**Which biaxial strain in the (010) plane gives AlGa3As3P (Cm) the wanted volume per atom**

I looked for the biaxial strain in the (010) plane that brings the volume per atom of AlGa3As3P (Cm) to 22.55 Å³, within 0.03 Å³, using SevenNet-l3i5+D3(BJ) in SevenNet and trying one setting after another. Bear in mind that the calculations can be set up at 0, +0.8, +1.6 and +2.4 % and at no other settings.

At +2.4 %, the first calculation came out at 22.77 Å³. The value so far was too high, and since stretching a crystal usually gives it more volume, the next setting had to lie on the side that corrects this. I chose +1.6 %, which gave 22.54 Å³.

Since this lies within the tolerance, the search was complete after two runs. Exactly 22.55 Å³ would lie at about +1.635 %, going by an interpolation between the runs.